My aim is a crystal among 8 crystals that contain scandium with an effective electron mass of 1.2 mₑ, give or take 0.1 mₑ. I run PBEsol calculations in CP2K 2026.2 for one candidate after another. Earlier calculations already provide the band gap of each candidate. I list these values here.

| candidate | band gap (eV) |
|---|---|
| Sc3Al2N5 (C2/m) | 0.5 |
| Sc2AlInO6 (R3) | 3.6 |
| Sc4AlGaN6 (C2/m) | 0.6 |
| LuScTa2O8 (Cm) | 3.6 |
| LuScO3 (P3m1) | 3.5 |
| LaScO3 (P3m1) | 3.5 |
| LuScTa2O8 (I-4m2) | 4.0 |
| Sc4InN5 (R-3m) | 0.4 |

For crystals that contain scandium, the effective electron mass is mostly larger where the band gap is larger, according to earlier results. This guided my choice.

I started with LaScO3. Its effective electron mass comes out as 0.9 mₑ.

Since the result is too low, I moved to Sc2AlInO6, whose band gap is larger at 3.6 eV. The result is 0.5 mₑ.

For Sc2AlInO6 the value moved the wrong way, contrary to what the rule of thumb suggests. So the band gap does not decide everything, and I carry on. Since the result is too low, I moved to LuScTa2O8 (I-4m2), whose band gap is larger at 4.0 eV. The result is 1.2 mₑ.

This crystal is the one that matches the target of 1.2 mₑ, so the search is complete.